Among crystals of space group Amm2, one with the right minimum optical phonon frequency

The goal is a crystal with a minimum optical phonon frequency of 57 cm⁻¹, within 4 cm⁻¹, from a pool of 14 crystals of space group Amm2. Calculations with PET-OMat-S, run in UPET, check the candidates one by one. Each candidate's bulk modulus has been calculated before. The values are as follows.

| candidate | bulk modulus (GPa) |
|---|---|
| CoCu | 166.9 |
| Ni2CuAg3Sn2 | 100.6 |
| Nb3CN2 | 271.5 |
| ZrHf3N2 | 183.4 |
| Zr2VPd3Si3 | 158.3 |
| Zr2CoAg | 110.4 |
| Mg4SiGe3 | 47.9 |
| Hf3Ti2NbN6 | 257.7 |
| CuAuPd4Sn2 | 132.7 |
| Ta2W3CN4 | 352.1 |
| WGeO5 | 166.4 |
| VW2CN2 | 349.3 |
| Ti2AlCo2Ir | 174.9 |
| Mg14ZnIn | 34.3 |

The search is guided by earlier results for crystals of space group Amm2, in which a higher bulk modulus usually came with a higher minimum optical phonon frequency.

1. First up is WGeO5, which gives 83 cm⁻¹.
2. That is too high, so the next candidate should have a lower bulk modulus: Ni2CuAg3Sn2, at 100.6 GPa. It gives 58 cm⁻¹.

The value lies within the tolerance, which makes this crystal the answer to the search.